Determination of the share of Se replaced by S yielding a specified lattice parameter c for Zn3CdTeSe3 (Pmm2)

For Zn3CdTeSe3 (Pmm2), the share of Se replaced by S that brings the lattice parameter c to 11.373 Å within 0.020 Å was sought through calculations with Stillinger-Weber in LAMMPS. Only the values 0, 33.3, 66.7, 83.3 and 100 % can be sampled in the calculations.

The search was begun at 83.3 %, where 11.476 Å was obtained.

The result exceeds the target. Since one run cannot indicate the direction, a further run was made at 33.3 %, which yielded 11.658 Å.

The last step went in the wrong direction, so the next run was made on the other side, at 100 %. It gave 11.367 Å.

The target of 11.373 Å was thus met within the tolerance, and no further runs were made.

By interpolation between the runs, a value of exactly 11.373 Å would be reached at about 99.1 %.